Exercise: the minimum direct gap of InP (wurtzite) as a function of the strain along [0001] under uniaxial stress

Suppose we need InP (wurtzite) with a minimum direct gap of 1.02 eV, within 0.02 eV. Which strain along [0001] under uniaxial stress achieves this? Calculations with G0W0@LDA in ABINIT 10.8.3 will tell. All geometries come from an earlier relaxation with PBEsol. Calculations are available only at the following settings: 0, +1.2, +2.4 and +3.6 %.

To start, we try +2.4 %, which gives 1.07 eV. This is too high. With one point we cannot tell which way to go, so a second run is made at +3.6 %. It gives 0.96 eV. No setting meets the target of 1.02 eV. Its value falls between the results for +2.4 % and +3.6 %, which are neighbours, but both miss it. Of the two, +2.4 % comes closest at 1.07 eV, and linear interpolation places the target at about +2.9 %.